The question is which biaxial strain in the (11-20) plane gives CuScO2 (R-3m) a band gap of 2.06 eV, within 0.01 eV. It is answered by calculations with PBEsol, carried out in VASP 6.6.1. Calculations are available only at the following settings: 0, +1.5, +3 and +4.5 %.

Starting at 0 %, the result is 2.21 eV.
The first run was made at a setting at one end of the range, and its value was too high, so only settings on one side remain. The next run therefore uses +3 %, which gives 2.06 eV.
As this falls within the tolerance, the search is complete.